Candidates from crystals of space group P2/m that contain sulfur for a required density

Using PBE+D3(BJ) in VASP, calculate the density of 9 crystals of space group P2/m that contain sulfur one by one until one comes to 5.044 g/cm³ within 0.100 g/cm³.

The mean atomic mass of each candidate is already known:

\begin{tabular}{lr}
\hline
candidate & mean atomic mass (u) \\
\hline
Sn2Te3S & 108.71 \\
TiVS4 & 37.84 \\
GeSnS4 & 53.26 \\
ZrTaNbPtS8 & 68.05 \\
VSn3S8 & 55.30 \\
HfMoS4 & 67.11 \\
Al4Se3S3 & 44.10 \\
BiSbTeSeS & 113.87 \\
GaAsSe2S2 & 61.12 \\
\hline
\end{tabular}

Earlier results for crystals of space group P2/m that contain sulfur show that those with a higher mean atomic mass mostly have a higher density. Used this to choose the next candidate. Started with Al4Se3S3. Its density comes out at 3.710 g/cm³. Too low, so next a crystal with a higher mean atomic mass: ZrTaNbPtS8 (mean atomic mass 68.05 u), which gives 5.819 g/cm³. A straight line through the last two results puts the target at a mean atomic mass of about 59.25 u. Nearest of those left is GaAsSe2S2, at 61.12 u, and it gives 5.086 g/cm³. This crystal meets the target of 5.044 g/cm³. Search ended after three runs.